To find which of 15 crystals that contain titanium reaches a density of states near the Fermi level of 1.7 states/eV per atom within 0.1 states/eV per atom, the candidates are calculated one after another with VASP at the v2-sregTM level. The geometries entering these calculations stem from an earlier relaxation with r2SCAN.

Each candidate's mean atomic mass, known from the outset, is collected in the table that follows.

```
candidate  structure  mean atomic mass (u)
TiAlPt2       P4/mmm                 116.3
Ti2RuMo      Heusler                  73.2
Ti2Cu3        I4/mmm                  57.3
Zr2Ti2CN3        R3m                  41.5
TiAlAg2       P4/mmm                  72.6
Ti2NiMo      Heusler                  62.6
Ba2TiTaO6      Fm-3m                  59.9
Ti3Al2Mo       P-3m1                  48.9
TiSi            Pnma                  38.0
TiV2C2          R-3m                  34.8
Ti2AlMo      Heusler                  54.7
TiIr       CsCl type                 120.0
TiGaO3           R3c                  33.1
Ti6InSn         Pm-3                  65.1
ZrTiCN           R3m                  41.3
```

Among crystals that contain titanium, earlier results indicate that a higher mean atomic mass mostly goes together with a higher density of states near the Fermi level, which served as a guide in selecting the next candidate. The search starts with Zr2Ti2CN3, for which the calculation gives 0.4 states/eV per atom. The value lies below the target, which points to a candidate whose mean atomic mass is higher. For TiIr, with 120.0 u, the result is 1.7 states/eV per atom. This value matches the target of 1.7 states/eV per atom within the tolerance, so this crystal is the one sought.